For SiC3 (P-4m2), the aim is a mean nearest-neighbour distance of 1.6745 Å, within 0.0020 Å, and the biaxial strain in the (001) plane needed for it is sought through calculations with PBEsol in Quantum ESPRESSO 7.5. Runs could be performed at -2, -1, 0, +1 and +2 % and at no other settings.

At 0 %, the first run yields 1.6847 Å. Here the value was too high, and stretching a crystal usually moves its atoms apart. The next setting chosen on that basis was -1 %, giving 1.6745 Å. Since this is within the tolerance of the target value, the search was complete after two runs.